Exercise: the biaxial strain in the (0001) plane that gives GaInSeS (P-6m2) a chosen strain normal to the plane

Problem: for GaInSeS (P-6m2), which biaxial strain in the (0001) plane brings the strain normal to the plane to −0.57 % within 0.10 %? Each trial is a PBE+D3(BJ) calculation in the unnamed code. Only the settings -1.5, -0.75, +0.75 and +1.5 % can be used for runs.

Run 1, at −1.5 %, gives 1.02 %.

So far the result is too high, and a crystal that is stretched in a plane usually gets thinner across it. This points to +0.75 %, which gives −0.54 %. Within tolerance at +0.75 %, with −0.54 %. Total: two runs.